Which of these 11 crystals that contain selenium has an effective hole mass of 0.37 mₑ, give or take 0.02 mₑ? One candidate at a time, r2SCAN+D3(BJ)-ATM calculations in the unnamed code answer that. For each candidate, the minimum direct gap is available from earlier calculations:

```
candidate     structure  minimum direct gap (eV)
MoTeSe              R3m                      1.4
Mg2Zn2CdSe5        Imm2                      2.0
LiGaSe2           I-42d                      2.8
NaLuSeS          I4_1md                      2.3
InSe           P6_3/mmc                      0.9
MgAg2GeSe4          I-4                      1.0
Bi2Sb2Te3Se3         Cm                      0.7
WMoSeS3            P3m1                      1.6
Zn8Te2Se3S3        P3m1                      0.8
ZrHf3Se3S5           Cm                      1.0
Ga3InTe2Se2        P3m1                      0.6
```

Going by earlier results for crystals that contain selenium, those with a larger minimum direct gap mostly have a larger effective hole mass. This guides which one to try.

I began with Bi2Sb2Te3Se3 and got an effective hole mass of 0.27 mₑ. The value falls short, so the choice falls on MgAg2GeSe4, which has a larger minimum direct gap of 1.0 eV. It gives 0.38 mₑ. Close enough: this is the crystal that was wanted.